Screening crystals that contain phosphorus for a given estimated Vickers hardness

The search covers 17 crystals that contain phosphorus, with the goal of an estimated Vickers hardness of 4.30 GPa to within 0.07 GPa. Candidates are calculated one by one with GFN1-xTB as implemented in tblite. For each candidate, the volume per atom has already been calculated. These values are given in the table that follows.

<table>
<tr><th>candidate</th><th>volume per atom (Å³)</th></tr>
<tr><td>Al4As3P (Amm2)</td><td>21.5</td></tr>
<tr><td>B5SbP4 (Imm2)</td><td>12.7</td></tr>
<tr><td>Al2GaIn2P5 (R3m)</td><td>23.5</td></tr>
<tr><td>Al6P5N (C222)</td><td>19.9</td></tr>
<tr><td>AlInP2 (P-4m2)</td><td>23.7</td></tr>
<tr><td>Al2Ga2SbAsP2 (P-4)</td><td>23.1</td></tr>
<tr><td>Al6Ga4In2As3P9 (P1)</td><td>22.5</td></tr>
<tr><td>Al6AsP5 (P3m1)</td><td>21.5</td></tr>
<tr><td>Al4GaInB2P8 (Pm)</td><td>19.6</td></tr>
<tr><td>Al3GaInP5 (R3m)</td><td>22.6</td></tr>
<tr><td>Al2Ga3InP6 (Pm)</td><td>22.5</td></tr>
<tr><td>Al3AsP2 (I-4m2)</td><td>21.5</td></tr>
<tr><td>Al7GaP8 (Pm)</td><td>21.6</td></tr>
<tr><td>Al4As3P (Pc)</td><td>21.5</td></tr>
<tr><td>Al5InAs4P2 (Pmm2)</td><td>22.2</td></tr>
<tr><td>Ga4SbAs2P (Amm2)</td><td>24.8</td></tr>
<tr><td>Al2Ga3As2P3 (R3m)</td><td>22.4</td></tr>
</table>

Earlier results for crystals that contain phosphorus indicate that the volume per atom and the estimated Vickers hardness mostly move in opposite directions. Candidates with a larger volume per atom are therefore expected to have a lower estimated Vickers hardness.

The calculation for Al3GaInP5, the first candidate, gives 5.17 GPa. The result lies above the target, so the search turns to Al2Ga2SbAsP2, whose volume per atom of 23.1 Å³ is larger. Its calculated value is 4.67 GPa. Since the result is above the target, a crystal with a larger volume per atom is chosen next. This is Al2GaIn2P5, whose volume per atom is 23.5 Å³, and its result is 4.77 GPa. Here the rule of thumb fails: Al2GaIn2P5 moves the result away from the target. The volume per atom alone cannot predict the outcome, so the search proceeds. Because the last result is too high, the search moves to a crystal with a larger volume per atom, namely AlInP2 (23.7 Å³). The result is 4.27 GPa. This crystal meets the target of 4.30 GPa within the tolerance, and the search ends after four runs.